## Exercise: the biaxial strain in the (0001) plane that gives WSe2 (P6_3/mmc) a chosen volume per atom

Exercise: at which biaxial strain in the (0001) plane does the volume per atom of WSe2 (P6_3/mmc) reach 20.106 Å³, within 0.050 Å³? Calculations with PBE+D3(BJ) in VASP 6.6.1 answer this. The search is restricted to -1.6, -0.8, 0, +0.8 and +1.6 %, since no other settings can be run.

A first run at 0 % yields 19.869 Å³.

Because stretching a crystal usually gives it more volume, a result that is too low calls for +0.8 % next. It gives 20.126 Å³. This matches 20.106 Å³ within the tolerance, which ends the search.